**Finding the pressure at which LaS (rock salt) reaches a target Fermi velocity**

Target: a Fermi velocity of 7.376 ×10⁵ m/s for LaS (rock salt), with a tolerance of 0.007 ×10⁵ m/s. We vary the pressure and calculate each case with rSCAN in GPAW 26.7.0. The settings we can actually compute are 0, 0.5, 1 and 1.5 GPa, and no others.

The first calculation is at 0 GPa, and it gives 7.332 ×10⁵ m/s. The first run used a setting at the end of the range. Its result was too low. Only settings on one side remain. The next run uses 1 GPa. It gives 7.421 ×10⁵ m/s. A linear estimate through the last two runs points to about 0.49 GPa. We run the nearest setting, 0.5 GPa, and obtain 7.377 ×10⁵ m/s. That is within the tolerance, so the search stops here.